Here the question is which of 11 crystals that contain chlorine gives a formation energy of -0.3386 eV/atom. A deviation of 0.0600 eV/atom is allowed. The formation energy is calculated candidate by candidate, using rVV10 in the unnamed code.

The table below shows the mean nearest-neighbour distance for each candidate. These values come from earlier calculations.

```
candidate          mean nearest-neighbour distance (Å)
TiCrCl2O2 (Pmm2)                                2.1279
H3CCl (P2_1/c)                                  1.2362
HCCl2 (P2_1/c)                                  1.4468
C8NCl4 (P-1)                                    1.4667
Ga2NCl (P-6m2)                                  2.2411
Au5HCl4 (I4/mmm)                                2.2329
VSnAs2Cl2 (P2/m)                                2.4842
Au2ReCl6 (R-3)                                  2.4229
Cd2FeBr5Cl (P3m1)                               2.7380
CdGe2Cl6 (P-3m1)                                2.7058
Pb4NClF4 (Cm)                                   2.3335
```

For crystals that contain chlorine, earlier results link two properties. When the mean nearest-neighbour distance is larger, the formation energy is mostly lower. The search follows this trend.

1. The first calculation is for CdGe2Cl6. It gives a formation energy of -1.0974 eV/atom.
2. That is too low. So the next crystal should have a smaller mean nearest-neighbour distance. The choice is TiCrCl2O2, with a mean nearest-neighbour distance of 2.1279 Å. It gives -2.1172 eV/atom.
3. The result for TiCrCl2O2 moved away from the target. This goes against the rule of thumb. So the mean nearest-neighbour distance is not all that counts. The search goes on. Because the value is below the target, H3CCl is tried next, since its mean nearest-neighbour distance of 1.2362 Å is smaller. It returns -0.3277 eV/atom.

The search ends here. This crystal is the one sought.